We search 12 crystals of space group P3m1 for a crystal with a mean nearest-neighbour distance of 2.518 Å, accepting deviations up to 0.030 Å. Each candidate is calculated separately with MACE-MPA-0 in MACE.

The candidates are listed below together with their mean atomic mass, which is known beforehand.

\begin{tabular}{lr}
\hline
candidate & mean atomic mass (u) \\
\hline
HfV5CN5 & 42.9 \\
AlGaIn2Sb4 & 101.7 \\
Ti2NbMo3N6 & 46.7 \\
Si7SnC8 & 25.7 \\
CdPbS2 & 95.9 \\
TiNb2GeC4 & 44.3 \\
Co3Ni4Cu & 59.4 \\
MgCo2O3 & 31.7 \\
SiGeSn & 73.1 \\
FeMoSbP & 76.1 \\
CoIrMo2 & 110.8 \\
GaIn2As2P & 80.0 \\
\hline
\end{tabular}

For crystals of space group P3m1, earlier results indicate that a higher mean atomic mass mostly comes with a larger mean nearest-neighbour distance, so the next candidate is picked accordingly.

The first candidate is HfV5CN5, for which the mean nearest-neighbour distance comes out as 2.112 Å.

Because the last result is too low, we move to GaIn2As2P, whose mean atomic mass of 80.0 u is higher. The calculation yields 2.548 Å.

The crystal therefore matches the target within the tolerance and is the one the search was looking for.